The work function of films that contain bismuth: a search for a set value

We search among 13 films that contain bismuth for one with a work function of 4.375 eV. A difference of 0.020 eV is allowed. Each candidate is calculated in turn with PBEsol in GPAW 26.7.0. We already have the mean nearest-neighbour distance for all candidates from earlier calculations. They are listed below.

| candidate | crystal structure | film | mean nearest-neighbour distance (Å) |
|---|---|---|---|
| GeBiTe2(11-20) | R-3m | 6.2 Å | 2.961 |
| In2BiTe3(10-10) | – | 8 Å, In at the surface | 2.993 |
| InAu2Bi(11-20) | P-6m2 | 6.6 Å | 2.794 |
| CuAuBi(100) | P4/nmm | 6.3 Å | 2.679 |
| Na3Bi(110) | Fm-3m | 10.7 Å | 3.184 |
| CuAuSnBi(11-20) | P3m1 | 4.4 Å | 2.581 |
| NiBi(10-10) | NiAs type | 3.6 Å | 2.608 |
| TlBiS2(11-20) | R-3m | 6.1 Å | 2.827 |
| GaInBi2(001) | P-4m2 | 14.3 Å | 2.993 |
| LuBi(001) | rock salt | 6.1 Å | 3.067 |
| InBi(11-20) | – | 9 Å, In at the surface | 3.065 |
| Mn3BiSb2(10-10) | – | 10 Å, Bi at the surface | 2.687 |
| Na3Cd2Bi5(110) | – | 12 Å, Cd at the surface | 3.348 |

For films that contain bismuth, earlier results link mean nearest-neighbour distance and work function. Where the mean nearest-neighbour distance is larger, the work function is mostly smaller. This helps us pick candidates.

The first candidate is Na3Bi(110). Its work function comes out as 3.289 eV.

This lies below the target. So we move to a smaller mean nearest-neighbour distance. CuAuSnBi(11-20) has 2.581 Å and gives 4.392 eV.

This crystal meets the target of 4.375 eV. The search ends after two runs.